In this example we search for a value of the strain along [0001] under uniaxial stress. At that value, the volume per atom of ZrHfN2 (P-6m2) should be 11.99 Å³, give or take 0.01 Å³. We use vdW-DF-C09 in SIESTA 5.4.2 for every run. Only the following settings can be chosen for a run: 0, +1.2, +2.4 and +3.6 %.

At 0 %, the first calculation yields 11.74 Å³. The current value is too low. Here the physics helps, since stretching a crystal usually gives it more volume. The next setting is therefore +2.4 %. It gives 11.91 Å³. A straight line through the two latest points crosses the target at roughly +3.5 %. So we go to +3.6 %, the nearest setting. This gives 11.99 Å³. This is within the tolerance. So the search stops here.